What share of S replaced by Se gives MoTeS (single layer) the band gap we are after

The aim was a band gap of 1.024 eV for MoTeS (single layer), within 0.010 eV, by adjusting the share of S replaced by Se. All runs were PBE calculations in VASP 6.6.1. I should mention that I'm limited to 0, 25, 50, 75 and 100 %, and runs at any other setting aren't possible.

Starting at 50 %, I obtained 1.160 eV.

Too high, then, though from one point there's no telling which way to go. I therefore did a second run at 0 %, which came out at 1.018 eV. This meets the target of 1.024 eV. The answer is therefore 0 %, with 1.018 eV, found in two runs.